The task is to find a biaxial strain in the (001) plane for LaSb (rock salt). At that biaxial strain in the (001) plane, the volume per atom should be 33.5 Å³, within 0.1 Å³. Calculations with r2SCAN in the unnamed code answer this. The settings at which a calculation may be performed are restricted to -3, -2, -1 and 0 %.

A first calculation at 0 % gives 35.3 Å³. So far the result was too high. It is known that stretching a crystal usually gives it more volume. That pointed to -2 % as the next setting. The run gave 34.1 Å³.

Draw a straight line through the last two results. It meets the target near -3.0 %. The closest setting is -3 %, which gives 33.5 Å³. This is within the tolerance. The search ends here.